Tuning GaP (zinc blende) to a set mean nearest-neighbour distance through the biaxial strain in the (111) plane

Target: a mean nearest-neighbour distance of 2.3933 Å for GaP (zinc blende), within 0.0006 Å. The biaxial strain in the (111) plane is varied. Runs use optB88-vdW in CP2K 2026.2. Runs are available only at -0.8, 0, +0.8 and +1.6 %.

Run 1 at -0.8 % gives 2.3789 Å. Current value: too low. It is known that stretching a crystal usually moves its atoms apart. That points to +0.8 %, which gives 2.3933 Å. This is within the tolerance. The search ends.